**Finding the pressure that gives RhRu (C2) the wanted lattice parameter b**

At which pressure does the lattice parameter b of RhRu (C2) reach 4.589 Å, within 0.003 Å? I ran AM05 calculations in VASP to find out. Calculations were possible at 0, 4, 8, 12 and 16 GPa, and at no other settings.

The first calculation, at 0 GPa, gives 4.642 Å.

The value so far is too high. Since pressure usually shortens the lattice parameters, the next run goes to 4 GPa, which gives 4.623 Å.

Drawing a straight line through the last two results puts the target near 11.2 GPa. I ran the nearest setting, 12 GPa, and got 4.589 Å.

This one is inside the tolerance, and the search ends with three runs.

The table below lists every run so far, oldest first.

| pressure (GPa) | b (Å) |
|---|---|
| 0 | 4.642 |
| 4 | 4.623 |
| 12 | 4.589 |